## Finding the biaxial strain in the (110) plane that gives GaP (zinc blende) the wanted minimum direct gap

Using G0W0@PBE in VASP, we looked for the biaxial strain in the (110) plane at which the minimum direct gap of GaP (zinc blende) comes to 2.32 eV, allowing a deviation of 0.03 eV. Each structure was first relaxed with PBEsol, and these calculations started from the result. The available runs are restricted to -2, -1, 0, +1 and +2 %, and intermediate settings were not computed.

At 0 %, the starting point, the result is 2.79 eV.

As the result is too high and the direction is not yet known, a second run at +2 % followed, giving 2.33 eV.

The result falls within the tolerance, so no further runs are needed. In total the search took two runs.